The task is to find the strain along [001] under uniaxial stress at which B2PN (Cm) has a volume per atom of 9.77 Å³, within 0.01 Å³, using r2SCAN+rVV10 calculations in VASP 6.6.1. The calculations can only be run at a fixed set of settings: -2.4, -1.2, 0, +1.2 and +2.4 %.

The search opens at −1.2 %, with a result of 9.59 Å³.

It is well established that stretching a crystal usually gives it more volume. Given that the current value is too low, 0 % is the natural next choice, and it yields 9.65 Å³.

Going by a straight line through the last two runs, the target should be near +2.4 %. The nearest setting, +2.4 %, produces 9.77 Å³.

That is within the tolerance, so the search ends after three runs.

Laid out in order, the runs described above look like this.

| strain (%) | volume per atom (Å³) |
|---|---|
| −1.2 | 9.59 |
| 0 | 9.65 |
| 2.4 | 9.77 |